We have 9 films with (10-10) faces. We look for one with an ionisation energy of 2.8 eV, within 0.1 eV. Each candidate is calculated separately with PBEsol, using SIESTA. Before these calculations, the structures had been relaxed with PBE.

Earlier calculations give the band gap of each candidate. They are listed below.

| candidate | crystal structure | film | band gap (eV) |
|---|---|---|---|
| SiGe(10-10) | R-3m | 4.6 Å, H-capped | 2.00 |
| Mg2CdO3(10-10) | P-3m1 | 5.4 Å | 0.20 |
| Sn2PbS3(10-10) | P-3m1 | 7.2 Å | 0.49 |
| ScAl3O6(10-10) | P-3m1 | 8.2 Å | 3.11 |
| SiC(10-10) | P6_3mc | 8.0 Å, H-capped | 2.66 |
| Y2Sc4Al3N9(10-10) | – | 8 Å, Y at the surface | 0.40 |
| ScAlN2(10-10) | R-3m | 5.3 Å | 0.75 |
| Sc2AlN3(10-10) | – | 8 Å, Sc at the surface | 0.72 |
| Rb2SnF6(10-10) | P-3m1 | 5.4 Å | 5.09 |

For films with (10-10) faces, earlier results link the two properties: a larger band gap mostly comes with a higher ionisation energy. This tells us which candidate to try. Start with Sn2PbS3(10-10). Its ionisation energy is 4.9 eV. This is too high. So we pick a crystal with a smaller band gap: Mg2CdO3(10-10), with 0.20 eV. It gives 2.5 eV. Too low. We move to a larger band gap and choose Y2Sc4Al3N9(10-10) (0.40 eV). This gives 2.8 eV. The search ends here, since this crystal is the one we looked for.